Screening of sheets that contain tungsten for a prescribed ionisation energy

Target: ionisation energy of 6.5 eV, tolerance 0.1 eV. Candidates: 9 sheets that contain tungsten. Method: HSEsol. Program: VASP 6.6.1. Calculations are made one candidate at a time. Atomic positions and cell parameters were taken from a preceding PBEsol relaxation. The band gap of each candidate, known from earlier calculations, is listed below.

| candidate | band gap (eV) |
|---|---|
| W3MoSe8 | 2.1 |
| W3MoTe8 | 1.6 |
| W3MoO8 | 1.9 |
| WS2 | 2.5 |
| W3Te2S4 | 2.1 |
| Cu2WS4 | 2.6 |
| W2MoTe6 | 1.7 |
| W3MoS8 | 2.4 |
| WMoSe4 | 2.1 |

Selection rule, valid for sheets that contain tungsten: a larger band gap mostly indicates a higher ionisation energy, according to earlier results.

Starting with WS2, the calculation yields an ionisation energy of 6.1 eV.

To raise the result, Cu2WS4 is chosen, whose band gap is larger (2.6 eV). Its value is 6.5 eV.

This crystal is the one sought, and the search ends.